Goal: find the biaxial strain in the (110) plane at which AlGa3Sb4 (P-43m) has a mean nearest-neighbour distance of 2.6491 Å within 0.0030 Å, using PBE calculations in VASP 6.6.1. At settings other than -3.6, -2.4, -1.2 and 0 %, no runs can be done.

At -1.2 %, the first run gives 2.6695 Å.

Next is -2.4 %, chosen because stretching a crystal usually moves its atoms apart and the value so far is too high. It gives 2.6485 Å.

The target of 2.6491 Å is met within the tolerance, and the search is complete after two runs.

By interpolation, the setting for exactly 2.6491 Å is roughly -2.37 %.